Screening crystals of space group P-4m2 by estimated Vickers hardness

The search asks which of 11 crystals of space group P-4m2 has an estimated Vickers hardness of 6.6 GPa, within 0.4 GPa. The estimated Vickers hardness is calculated with PET-MAD-S 1.6 in UPET, one candidate at a time. Values of the volume per atom for all candidates, taken from earlier calculations, appear in the following table.

| candidate | volume per atom (Å³) |
|---|---|
| SiGeSn6 | 31.8 |
| GaInSb2 | 31.9 |
| GaAlSb2 | 29.2 |
| InAlN2 | 12.8 |
| B2PN | 8.8 |
| AlIn5P6 | 24.8 |
| GaInAs2 | 25.6 |
| GaInP2 | 22.9 |
| AlGa3P4 | 20.3 |
| AlGa3Sb4 | 29.1 |
| Ga2AsP | 21.5 |

Since earlier results for crystals of space group P-4m2 show that those with a larger volume per atom mostly have a lower estimated Vickers hardness, the volume per atom served as a guide in choosing the next candidate.

The search begins with GaInP2, and the calculation gives 6.0 GPa. The value falls short, so Ga2AsP is calculated next, as its volume per atom of 21.5 Å³ is smaller. This gives 6.8 GPa. With this the search ended, since this crystal meets the target of 6.6 GPa, after two runs in total.